Finding which of the 12 crystals that contain lead has an effective electron mass of 0.171 mₑ, within 0.030 mₑ, meant calculating the candidates one after the other, which I did with r2SCAN in VASP.

For each candidate, the band gap is known from earlier calculations. Here they are:

```
candidate               band gap (eV)
Ga2PbTe4 (Cccm)                  0.99
Cs2Pb2I3Br3 (Pmc2_1)             2.99
MgZnPbSe3 (P3m1)                 1.37
TiPbBi2O6 (R3)                   2.32
SnPb2Te2S (Cm)                   0.61
BaHfSnPbO6 (P4mm)                3.19
ZrSnPb2O6 (Pmm2)                 3.20
Ge3PbTe4 (R3m)                   0.73
SrTi2PbO6 (P-6m2)                2.09
Cs2SnPbBr4Cl2 (I4/mmm)           1.33
CdPbSe2 (I4/mcm)                 0.33
SnPbBiSbCl2O4 (Amm2)             2.43
```

In earlier results for crystals that contain lead, the ones with a larger band gap mostly have a larger effective electron mass too, so I picked candidates with that in mind.

The first candidate was Ga2PbTe4, with an effective electron mass of 0.279 mₑ.

To bring the value down, the next candidate needed a smaller band gap, so I took SnPb2Te2S (0.61 eV), which gave 0.185 mₑ.

That makes this crystal the one being looked for, and the search stops here.